The aim is to determine the pressure at which the lattice parameter a of LiCu2Si (Heusler) reaches 5.61 Å to within 0.01 Å. The question is addressed through calculations with PBEsol in VASP. Runs were possible at 0, 5, 10, 15 and 20 GPa only, and the discussion below is confined to these settings.

A first run is made at 0 GPa, yielding 5.69 Å. At 10 GPa, the calculation gives 5.55 Å. This setting was selected because the preceding value was too high and because pressure usually shortens the lattice parameters. A straight line through the last two results reaches the target at about 5.7 GPa. The nearest available setting is 5 GPa, which gives 5.61 Å. The result agrees with the target of 5.61 Å to within the tolerance, so no further runs are required.